## Which of the crystals of three elements has the wanted mean nearest-neighbour distance

The task is to find, among 11 crystals of three elements, a crystal with a mean nearest-neighbour distance of 3.242 Å, to within 0.040 Å. Each candidate is calculated separately with optB88-vdW in CP2K 2026.2. The mean atomic mass is already known for every candidate. It is listed below.

```
candidate,structure,mean atomic mass (u)
In2AsP,P-4m2,83.88
GeSb2Te4,R3m,118.08
InAu2Bi3,P4/mmm,189.28
HfNb2N3,P-3m1,67.72
TaW2N3,R32,98.44
Si4Ge5Sn,Cm,59.42
TaNb2C3,Amm2,67.13
KLi3F4,Pm-3m,16.99
Ba3SnS4,Pm-3m,82.37
LaAlO3,cubic perovskite,42.78
Zn3CdTe4,P3m1,102.37
```

In earlier results for crystals of three elements, crystals with a higher mean atomic mass mostly show a larger mean nearest-neighbour distance. The choice of candidate follows this trend.

The first candidate is Si4Ge5Sn, which gives 2.453 Å. That is too low, so next we pick a crystal with a higher mean atomic mass: GeSb2Te4, at 118.08 u. It gives 3.036 Å. The value is below the target. We therefore choose InAu2Bi3, which has a higher mean atomic mass of 189.28 u, and obtain 3.234 Å. The result lies within the tolerance, so we have found the crystal we wanted after three runs.